## Finding the biaxial strain in the (010) plane that gives Si15Ge (Amm2) a chosen minimum direct gap

We want to find the biaxial strain in the (010) plane at which Si15Ge (Amm2) has a minimum direct gap of 0.84 eV, give or take 0.01 eV. To get there we run r2SCAN calculations in GPAW. The settings we can run are 0, +0.5, +1 and +1.5 %, and those are the only ones available to us.

First we try 0 %. The result is 0.88 eV.
Starting at the edge of the available settings gave a value above what we want. Nothing lies past that edge, so the search can only continue inward, with +0.5 %. That run gives 0.84 eV.
That is within the tolerance, and the search stops after two runs.